The aim is to find the biaxial strain in the (100) plane at which TiSe2O6 (P2_1/c) has a volume per atom of 14.74 Å³ (tolerance 0.06 Å³). Calculations were run with SevenNet-0 in SevenNet 0.13.0. The available settings are limited to -3, -1.5, 0, +1.5 and +3 %.

The first run, at 0 %, gives 15.20 Å³.

It is known that stretching a crystal usually gives it more volume. As the value at this point was too high, -3 % was chosen next and returned 14.56 Å³.

The last two runs, joined by a straight line, point to about -2.2 %. Taking the nearest available setting, -1.5 %, gives 14.88 Å³.

The settings -3 % and -1.5 % are adjacent, and their results bracket 14.74 Å³. Neither is close enough, so no setting is accepted. The nearest result is 14.88 Å³, from -1.5 %, and a straight line between the two points crosses the target at about -2.2 %.